The question is at which share of Si replaced by Ru the gap between filled and empty levels of Si2N2O (Cmc2_1) reaches 5.22 eV, within 0.20 eV. Calculations with PBEsol in SIESTA 5.4.2 answer it. Each crystal structure was first relaxed with HSE06. The present values were calculated afterwards. Calculations can be performed at 0, 6.25, 12.5 and 25 % and at no other setting.

At 12.5 %, the first run gives 1.03 eV. The value falls short of the target. One result does not fix the direction. A second run at 0 % yields 5.26 eV. The target of 5.22 eV is met within the tolerance. The search stops here. By interpolation, the setting for exactly 5.22 eV is about 0.12 %.